The aim here is to find, among 12 crystals that contain aluminium, one with a formation energy of −1.52 eV/atom to within 0.10 eV/atom. Each candidate gets its own r2SCAN+D3(BJ) calculation in the unnamed code, one after the other. Below is the mean atomic mass for every candidate, known before the search starts.

```
candidate           mean atomic mass (u)
AlGaIn2O6 (R3)                     42.23
AlGaTe2 (P3m1)                     87.98
Ti3AlN2 (P6_3/mmc)                 33.10
Sc2AlInN4 (Cm)                     35.97
AlGa2In3As6 (C2)                   80.03
Ca2Al2Se5 (P-3m1)                  58.78
LaAlO3 (R-3c)                      42.78
TaAl5 (R32)                        52.64
Ti2AlCuO6 (R3)                     28.23
HfAl2 (P6_3/mmc)                   77.48
Al4BiSb3 (I4mm)                    85.27
AlB2N3 (R32)                       15.10
```

Earlier results for crystals that contain aluminium show that those with a higher mean atomic mass mostly have a higher formation energy. We use this to guide the choice.

First up is Ti2AlCuO6, with a formation energy of −2.84 eV/atom.

The value is too low, so we went for Ca2Al2Se5, which has a higher mean atomic mass of 58.78 u. It gives −1.54 eV/atom.

That matches the target of −1.52 eV/atom, so this crystal is our answer and the search is done.